The strain along [11-20] under uniaxial stress at which the density of ZrB2 (P6/mmm) reaches 6.111 g/cm³, within 0.005 g/cm³, is sought by calculations with r2SCAN in the unnamed plane-wave code. No settings other than -0.8, 0, +0.8 and +1.6 % can be used for runs.

The search is started at 0 %, where 6.074 g/cm³ is obtained.

Because stretching a crystal usually lowers its density, and the value so far is too low, the search was moved to −0.8 %. A value of 6.108 g/cm³ was found.

This lies within the tolerance of the target, and the search is stopped here.